# Screening sheets that contain scandium for a target energy above the bulk

Which crystal should we pick? The candidates are 9 sheets that contain scandium. The goal is an energy above the bulk of 0.37 J/m², within 0.01 J/m². We compute the energy above the bulk of each candidate separately, with rev-vdW-DF2 in VASP.

Earlier calculations give the mean nearest-neighbour distance of each candidate. They are listed below.

| candidate | form | mean nearest-neighbour distance (Å) |
|---|---|---|
| ScSbSe3 | single layer | 2.7310 |
| Sc2Te2S | 2 layers | 2.7072 |
| Sc4Te5Se | 2 layers | 2.8000 |
| ScSnSbTe4 | single layer | 3.0024 |
| ScSb3Te2Se4 | single layer | 2.8160 |
| Sc2Ge2S5 | single layer | 2.5980 |
| Sc2BiSbTe6 | 2 layers | 2.9428 |
| Sc2TeSe2 | 3 layers | 2.7392 |
| ScGe2SbSe5 | 2 layers | 2.7601 |

For sheets that contain scandium, past results show a trend. When the mean nearest-neighbour distance is larger, the energy above the bulk is mostly higher as well. We let this guide the search. Candidate one is Sc2Te2S, with a result of 0.33 J/m². To bring the value up, the next candidate has a larger mean nearest-neighbour distance: ScGe2SbSe5 (2.7601 Å). The result is 0.49 J/m². A linear estimate from the last two results points to a mean nearest-neighbour distance near 2.7204 Å. The closest remaining candidate is ScSbSe3, with 2.7310 Å. Its result is 0.38 J/m². This crystal is the one we were looking for.